The question addressed here is which of 12 crystals of four elements has a maximum zone-centre phonon frequency without LO shift of 510 cm⁻¹, within 10 cm⁻¹. The maximum zone-centre phonon frequency without LO shift is calculated with PET-MAD-S 1.6 in UPET 0.3.1 for one candidate at a time. As a starting point, the table below collects the bulk modulus of each candidate, as obtained in earlier calculations.

```json
[
  {"candidate": "Zr3HfMo2N6 (P-3m1)", "bulk modulus (GPa)": 256.4},
  {"candidate": "AlGaCu2Te4 (I-4)", "bulk modulus (GPa)": 51.7},
  {"candidate": "Ga3In3As2N4 (P3m1)", "bulk modulus (GPa)": 104.4},
  {"candidate": "AlGaIn4Sb6 (Cm)", "bulk modulus (GPa)": 44.6},
  {"candidate": "AlGa2AsN4 (Pm)", "bulk modulus (GPa)": 150.2},
  {"candidate": "CsCd4AsN2 (P4/mmm)", "bulk modulus (GPa)": 42.1},
  {"candidate": "Zn3CdTe2Se2 (P3m1)", "bulk modulus (GPa)": 48.2},
  {"candidate": "Y2MgGeS6 (P-6m2)", "bulk modulus (GPa)": 62.5},
  {"candidate": "Al3Ga2InSb6 (Cm)", "bulk modulus (GPa)": 48.4},
  {"candidate": "Ga2In4As3N3 (Cm)", "bulk modulus (GPa)": 90.8},
  {"candidate": "YAg2Te2F (Cmmm)", "bulk modulus (GPa)": 46.5},
  {"candidate": "CdSnTeS (P4/mmm)", "bulk modulus (GPa)": 53.2}
]
```

Previous results for crystals of four elements suggest a common trend: where the bulk modulus is higher, the maximum zone-centre phonon frequency without LO shift is mostly higher as well, and the search draws on this.

The search opens with CdSnTeS, for which the maximum zone-centre phonon frequency without LO shift comes to 163 cm⁻¹.

The result is too low, so a candidate with a higher bulk modulus is needed, and Ga3In3As2N4, at 104.4 GPa, gives 576 cm⁻¹.

Drawing a straight line through the two most recent results places the target near a bulk modulus of 96.2 GPa, so Ga2In4As3N3, the closest of those left at 90.8 GPa, is calculated next and yields 514 cm⁻¹.

With this result, the crystal in question is identified as the one that was sought, after three runs in total.